### Target band gap: a search over crystals of space group P6_3/mmc that contain oxygen

The aim is to find, among 9 crystals of space group P6_3/mmc that contain oxygen, one with a band gap of 1.0 eV (tolerance 0.1 eV). Each candidate is calculated in turn with SCAN in VASP 6.6.1. These calculations use structures relaxed with PBE.

Known values of the mean atomic mass for the candidates:

| candidate | mean atomic mass (u) |
|---|---|
| ScInO3 | 41.55 |
| GeO2 | 34.88 |
| AlInO3 | 37.96 |
| GaCuO2 | 41.32 |
| GaInO3 | 46.51 |
| YScO3 | 36.37 |
| NaNbO2 | 36.97 |
| SrTiO3 | 36.70 |
| SiO2 | 20.03 |

Among crystals of space group P6_3/mmc that contain oxygen, a higher mean atomic mass has mostly gone with a smaller band gap in earlier results. The choice follows this.

The search begins with NaNbO2, at 1.6 eV. Above the target, hence GaCuO2 next, whose mean atomic mass of 41.32 u is higher. Result: 1.0 eV. The target, 1.0 eV, is met within tolerance, so the search ends with this crystal after two runs.